The band gap of crystals that contain tellurium: finding a suitable crystal

Which of 12 crystals that contain tellurium has a band gap of 0.4 eV, within 0.1 eV? To answer this, we calculate the band gap of one candidate after another with rSCAN in GPAW. The geometries were not optimized anew: they had been relaxed beforehand with PBEsol.

The mean atomic mass of each candidate is already known and is listed below.

```
candidate           mean atomic mass (u)
Zr2Hf2TeSe3S4 (P1)                  86.0
ZnSnTe2 (R-3m)                     109.8
GaInTe2 (Pmn2_1)                   109.9
PbTe (rock salt)                   167.4
TaCu3Te4 (P-43m)                   110.2
LaTe (rock salt)                   133.3
HgTe (rock salt)                   164.1
GeTe (R3m)                         100.1
Sn3Te2Se (P-3m1)                   115.1
Bi2TeO2 (I4/mmm)                   115.5
Zn4TeSe2S (Pm)                      72.4
Y3CuTeSeS3 (P-6)                    70.3
```

For crystals that contain tellurium, earlier results indicate that the band gap is mostly smaller where the mean atomic mass is higher. The choice of candidate is guided accordingly. The search starts at LaTe, whose calculated band gap is 0.0 eV. Since the value is too low, the next candidate should have a lower mean atomic mass. We choose Bi2TeO2 (115.5 u), which gives 0.2 eV. A linear estimate from the last two results places the target near a mean atomic mass of 97.7 u. The closest remaining candidate is GeTe, with 100.1 u. It yields 0.4 eV. This crystal is therefore the one sought, and the search ends here.